## Finding the strain along [0001] under uniaxial stress at which CdS (wurtzite) reached a chosen transverse strain

I wanted to know at which strain along [0001] under uniaxial stress the transverse strain of CdS (wurtzite) would come to -0.359 %, within 0.080 %. This was worked out with PBEsol calculations in VASP. The only settings at which runs could be carried out were -2.4, -1.2, +1.2 and +2.4 %.

A first run was made at -1.2 %. It gave 0.396 %. At this point the value was too high. From physics, a crystal that is stretched in one direction usually shrinks across it. Following this, +2.4 % was run next and gave -0.769 %. A straight line through the last two runs reached the target at about +1.1 %. The nearest available setting was +1.2 %, which gave -0.389 %. This met the target: at +1.2 %, the value was -0.389 %, after three runs in total.